For PtTe2 (single layer), I searched for the biaxial strain in its plane that brings the minimum direct gap to 1.016 eV ± 0.020 eV. All runs used revPBE in GPAW. The available settings are limited to 0, +1, +2 and +4 %, and I have no runs at any other value.

Starting point: +4 %, result 0.641 eV.

I started at the end of the available range and got a value that was too low. That leaves only the settings on one side, and I continued with +2 %, which gave 0.832 eV.

The linear estimate from the two latest runs is +0.1 %. Taking the nearest setting, 0 %, I obtained 1.009 eV.

With 1.009 eV at 0 %, the target of 1.016 eV is met after three runs.

For reference, I collect every run from this section below, in the order they were carried out.

| strain (%) | minimum direct gap (eV) |
|---|---|
| 4 | 0.641 |
| 2 | 0.832 |
| 0 | 1.009 |